**Finding the strain along [0001] under uniaxial stress that gives MgZnO2 (R-3m) a target birefringence**

At which strain along [0001] under uniaxial stress does the birefringence of MgZnO2 (R-3m) come to -0.045, within 0.001? We answer this with calculations using r2SCAN in the unnamed plane-wave code. We restrict the calculations to the settings -2, -1, 0, +1 and +2 %, since the setup admits no others.

We begin with a run at 0 %. It gives -0.030.

The result exceeds the target. We test +2 % to learn which way the value moves and get -0.016.

A straight line through the two latest runs points to about -2.1 %. The closest available setting, -2 %, returns -0.044.

This is close enough to the target of -0.045, and the protocol ends after three runs.

The following table records each run in the sequence in which it takes place.

| strain (%) | birefringence, extraordinary less ordinary index |
|---|---|
| 0 | -0.030 |
| 2 | -0.016 |
| -2 | -0.044 |